At which strain along the line at right angles to a shortest lattice vector under uniaxial stress does the mean nearest-neighbour distance of InSe (single layer) come to 2.6794 Å, within 0.0007 Å? Calculations with PBE in GPAW 26.7.0 are used to answer this. The available settings were limited to -1.2, 0, +1.2 and +2.4 %.

With the setting at 0 %, the first result is 2.6750 Å. With the value too low, the choice of the next setting follows from the fact that stretching a crystal usually moves its atoms apart. It is +2.4 %, with a result of 2.6793 Å. With this value inside the tolerance, the search stops after two runs.